**Choosing one of the crystals of space group Cc that contain sulfur by its density**

My aim was to find a crystal among 9 crystals of space group Cc that contain sulfur with a density of 3.51 g/cm³, allowing a deviation of 0.07 g/cm³. Each candidate was calculated separately with HSE06 in the unnamed code. I started from the known mean atomic mass of the candidates, listed below.

| candidate | mean atomic mass (u) |
|---|---|
| InCuSeS | 72.35 |
| CdAg2SnTe3S | 107.71 |
| GaCdCuS3 | 56.98 |
| Mg2CdS3 | 42.87 |
| Ga2S3 | 47.13 |
| Al2TeSeS | 58.52 |
| Ga2TeSeS | 75.62 |
| GaCuSeS | 61.08 |
| GaCuTeS | 73.23 |

For crystals of space group Cc that contain sulfur, earlier results suggest that the density is mostly higher when the mean atomic mass is higher. I used this rule to pick candidates.

The search started with Ga2TeSeS, whose density turned out to be 4.50 g/cm³. Because the result was too high, I looked for a lower mean atomic mass and chose GaCdCuS3 at 56.98 u. I got 4.51 g/cm³. The result for GaCdCuS3 moved away from the target, against the rule of thumb, so the mean atomic mass is clearly not all that matters. I continued the search anyway. Because the result was too high, I looked for a lower mean atomic mass and chose Mg2CdS3 at 42.87 u. I got 3.02 g/cm³. Using the last two results for a linear estimate, I expected the target at a mean atomic mass of about 47.51 u. Among the remaining crystals, Ga2S3 with 47.13 u was the nearest, and its result was 3.51 g/cm³. So this is the crystal I was searching for, and I stopped at this point.